Y2TeO2 (I4/mmm): finding the biaxial strain in the (001) plane that gives a chosen minimum direct gap

The aim here is to find the biaxial strain in the (001) plane that gives Y2TeO2 (I4/mmm) a minimum direct gap of 3.125 eV, within 0.010 eV. I ran the calculations with HSE06@PBE in GPAW. The structures used here had already been relaxed with PBEsol. Runs can be done at -1, 0, +1 and +2 % and at no other setting.

At −1 %, the first run gave 3.194 eV. The first run, made at the limit of the available settings, produced a value that was too high. All remaining candidates therefore lay on one side of it, and of these I took 0 %, which gave 3.131 eV. Since this lies within the tolerance, no further runs were needed. The search took two runs in total.